Adjustment of the effective hole mass of SnSiO4 (I4_1md) through the biaxial strain in the (001) plane

The question addressed here is which biaxial strain in the (001) plane yields an effective hole mass of 1.527 mₑ for SnSiO4 (I4_1md), within 0.010 mₑ. It is answered by r2SCAN+rVV10 calculations in VASP. The crystal structures were relaxed beforehand with r2SCAN. The settings accessible to the calculations are restricted to -2.4, -1.2, 0, +1.2 and +2.4 %.

The search is started at 0 %, which yields 1.403 mₑ. The result falls short of the target. The direction of change cannot be inferred from one run alone, so a second run is made at +1.2 %. It gives 1.468 mₑ.

A straight line through the last two results reaches the target at about +2.3 %. The nearest available setting, +2.4 %, gives 1.521 mₑ. The target value, 1.527 mₑ, is thus reached within the tolerance, and the search was stopped.